Picking from crystals of space group C2/m that contain oxygen the crystal closest to a target shear modulus

Which of these 11 crystals of space group C2/m that contain oxygen has a shear modulus of 15.9 GPa, within 1.0 GPa? We find out by calculating one candidate after another with PET-OMAD-S in UPET. From earlier calculations, the volume per atom of each candidate is already known:

\begin{tabular}{lr}
\hline
candidate & volume per atom (Å³) \\
\hline
Na2LiRh3O6 & 10.34 \\
Co2PtSnO4 & 10.76 \\
V2ZnCdO7 & 12.91 \\
Sr2Nb2O7 & 17.57 \\
Ga2InCu3O6 & 11.76 \\
Ba2Nb2O7 & 20.11 \\
La4SeSO4 & 19.95 \\
InCu3Rh2O6 & 12.20 \\
Lu2Si2O7 & 12.72 \\
Sc2GaCu3O6 & 12.02 \\
MgTa2O6 & 12.34 \\
\hline
\end{tabular}

The choice is guided by earlier results for crystals of space group C2/m that contain oxygen, in which a larger volume per atom mostly meant a lower shear modulus.

First candidate: Sr2Nb2O7. Its shear modulus comes out at 23.6 GPa. The result is above the target, so we move to a larger volume per atom. La4SeSO4 has 19.95 Å³ and gives 38.7 GPa. La4SeSO4 moves us away from the target instead of toward it. The volume per atom alone does not settle it. We go on searching. Since that is too high, we pick a crystal with a larger volume per atom, namely Ba2Nb2O7 at 20.11 Å³. It gives 16.2 GPa. That matches the target of 15.9 GPa, so this crystal is the one, found after three runs.